To find the pressure that brings the mean nearest-neighbour distance of Nb4CN3 (Pmm2) to 2.242 Å, within a tolerance of 0.001 Å, a sequence of PET-OMat-S calculations was run with UPET. It should be kept in mind that the available settings are limited to 0, 3, 6, 9 and 12 GPa.

The search begins at 0 GPa, where the result is 2.249 Å. The result so far was too high, and since pressure usually brings the atoms closer together, the next run used 6 GPa, which gave 2.235 Å. A linear estimate based on the two latest runs gives roughly 3.0 GPa, and the calculation at the closest available setting, 3 GPa, returns 2.242 Å. This value is within the tolerance of the target, so no further runs were needed, and the search was complete after three runs.